### The Debye temperature as a selection criterion for crystals that contain aluminium

Which of 14 crystals that contain aluminium has a Debye temperature of 596 K, within 20 K? The Debye temperature is calculated for one candidate at a time with PBE in the unnamed plane-wave code.

Before the search starts, the volume per atom of the candidates is already available from earlier calculations. The values are collected here.

| candidate | structure | volume per atom (Å³) |
|---|---|---|
| AlGaIn2P4 | Cm | 23.5 |
| Al3GaSe6 | R3 | 21.3 |
| YAlIn2N4 | Cm | 15.1 |
| BeAlGaO4 | P2_1/m | 11.1 |
| LaAlO3 | cubic perovskite | 11.1 |
| HfTiAlCuO6 | R3 | 10.6 |
| Al4CuIr | R-3m | 16.7 |
| ScAlO3 | R3c | 10.0 |
| LaYAl2O6 | Imm2 | 10.8 |
| CaAlGa3O7 | P1 | 13.7 |
| Al2SbAs | R3m | 26.7 |
| K2NaAlAs2 | Ibam | 28.0 |
| Al2In4SbAs3P2 | P1 | 27.3 |
| Sr6AlGaN6 | P-6 | 19.5 |

A guide for the search comes from earlier results for crystals that contain aluminium. Within this group, a larger volume per atom mostly goes with a lower Debye temperature. Starting with K2NaAlAs2, the calculated Debye temperature is 249 K. Since the value is too low, the next crystal should have a smaller volume per atom. The choice is CaAlGa3O7, at 13.7 Å³, and it yields 436 K. The value is too low, so the search turns to a smaller volume per atom: ScAlO3, at 10.0 Å³, gives 765 K. The value is too high. We move to a larger volume per atom and take BeAlGaO4 (11.1 Å³), which gives 595 K. That is within the tolerance, so this is the crystal the search was meant to find.